# Searching films with (11-20) faces for a chosen ionisation energy

We search among 12 films with (11-20) faces for one with an ionisation energy of 6.06 eV within 0.05 eV, computing one candidate after the other with HSE06 in VASP 6.6.1. The calculations start from structures already relaxed with PBEsol. The table below lists the band gap for each candidate, taken from earlier calculations.

| candidate | crystal structure | film | band gap (eV) |
|---|---|---|---|
| Al2GaP3(11-20) | P3m1 | 5.8 Å | 1.1 |
| In3SbAs2(11-20) | P3m1 | 4.4 Å | 2.0 |
| MgCdTe2(11-20) | R3m | 9.2 Å | 2.7 |
| Al3In2P5(11-20) | R3m | 8.0 Å | 2.0 |
| Al2GaSb3(11-20) | P3m1 | 4.4 Å | 1.9 |
| In3SbP2(11-20) | P3m1 | 4.3 Å | 2.2 |
| Cd2HgTe2Se(11-20) | P3m1 | 6.7 Å | 1.9 |
| Mg2ZnCdO4(11-20) | P3m1 | 5.0 Å | 3.3 |
| Mg3ZnO4(11-20) | R-3m | 7.5 Å | 2.8 |
| SiGe3(11-20) | P3m1 | 11.9 Å, H-capped | 1.5 |
| NaLi5P2(11-20) | P3m1 | 4.3 Å | 1.2 |
| AlGaSbP(11-20) | P3m1 | 16.4 Å | 1.1 |

For films with (11-20) faces, earlier results link a larger band gap mostly to a higher ionisation energy. We pick candidates with this in mind. A first calculation for Al3In2P5(11-20) yields 5.98 eV. The value lies below the target, so the next candidate has a larger band gap: In3SbP2(11-20) at 2.2 eV, giving 5.55 eV. The result for In3SbP2(11-20) moves away from the target, against the rule of thumb, so the band gap is not all that counts. The search continues. We need a larger band gap and take MgCdTe2(11-20), with 2.7 eV. It returns 6.08 eV. This meets the target 6.06 eV, so this crystal is the one we look for. The search ends after three runs.